# Finding the share of As replaced by Sb at which In2AsP (P3m1) reaches a target Poisson's ratio

We sought the share of As replaced by Sb at which the Poisson's ratio of In2AsP (P3m1) reaches 0.32, within 0.01, using SevenNet-0 calculations in SevenNet. Within this study, runs can be made at 0, 33.3, 66.7 and 100 % and at no other setting.

A first calculation at 0 % results in 0.30.

66.7 % was tried next, because the first run, made at the end of the range of settings, gave a value that was too low and left candidates on one side only. It gave 0.34.

A straight line through the last two runs reaches the target at about 33 %. The nearest available setting, 33.3 %, gives 0.32.

This meets the target: at 33.3 %, the value is 0.32, after three runs in total.